Which strain along [1-100] under uniaxial stress gives AlNi (R-3m) a volume per atom of 12.535 Å³, within 0.007 Å³? To find out, we ran MACE-MPA-0 calculations in MACE 0.3.16 at several settings. Only the settings -1.6, -0.8, 0, +0.8 and +1.6 % were available for the runs.

Starting at 0 %, we obtain 12.455 Å³. With the value too low, the choice of the next setting follows from the fact that stretching a crystal usually gives it more volume. Accordingly, +0.8 % is tried next, and it yields 12.492 Å³. Drawing a straight line through the two most recent points gives roughly +1.73 % for the target. The closest setting we can use is +1.6 %, and it yields 12.531 Å³. Since this matches the target of 12.535 Å³ within the tolerance, no further runs are needed.

For reference, every run from the preceding steps is collected here in chronological order.

| strain (%) | volume per atom (Å³) |
|---|---|
| 0 | 12.455 |
| 0.8 | 12.492 |
| 1.6 | 12.531 |